To find the strain along [111] under uniaxial stress at which the mean nearest-neighbour distance of LiZnP (half-Heusler) comes to 2.4484 Å (within 0.0020 Å), I ran PBEsol calculations in GPAW. As for the grid, it covers -2.25, -1.5, -0.75 and 0 % and nothing in between, since no other settings could be run.

At 0 %, the first calculation comes out at 2.4614 Å.

Here the physics helps: stretching a crystal usually moves its atoms apart. With the current value too high, the search moves to −1.5 %, giving 2.4333 Å.

The last two results, joined by a straight line, hit the target at roughly −0.69 %. So next is −0.75 %, giving 2.4470 Å.

With that, the target is met within tolerance and no further runs are needed.

Here are all the runs described above, in the order I made them:

| strain (%) | mean nearest-neighbour distance (Å) |
|---|---|
| 0 | 2.4614 |
| −1.5 | 2.4333 |
| −0.75 | 2.4470 |